Matching a target density of states near the Fermi level within a set of crystals that contain bismuth

Which of 8 crystals that contain bismuth has a density of states near the Fermi level of 0.38 states/eV per atom (tolerance 0.01 states/eV per atom)? Candidates are evaluated sequentially with AM05 in VASP 6.6.1. Structural relaxation was performed with PBEsol before the property calculations.

Prior values of mean atomic mass for every candidate are given in the table below.

| candidate | structure | mean atomic mass (u) |
|---|---|---|
| CuAuSn6Bi2 | C2 | 139.07 |
| AgAuSn6Bi2 | C2 | 143.51 |
| AuPtSn6Bi2 | C2 | 152.23 |
| BiVO4 | P4/mmm | 53.99 |
| AuPdSn6Bi2 | C2 | 143.36 |
| NiAuSn6Bi2 | C2 | 138.59 |
| AuBiTe4 | P2/m | 152.72 |
| Ni4CuAgBi2 | Pm | 103.02 |

Earlier results for crystals that contain bismuth show that a higher mean atomic mass mostly accompanies a lower density of states near the Fermi level. This trend guides the choice of candidates.

The first calculation, for AuPdSn6Bi2, yields 0.45 states/eV per atom. Since the result is too high, the next candidate has a higher mean atomic mass. AuPtSn6Bi2, with 152.23 u, gives 0.43 states/eV per atom. This is above the target, so the next candidate has a higher mean atomic mass: AuBiTe4, with a mean atomic mass of 152.72 u. It gives 0.38 states/eV per atom. As this result lies within tolerance of the target value, this crystal is the one sought.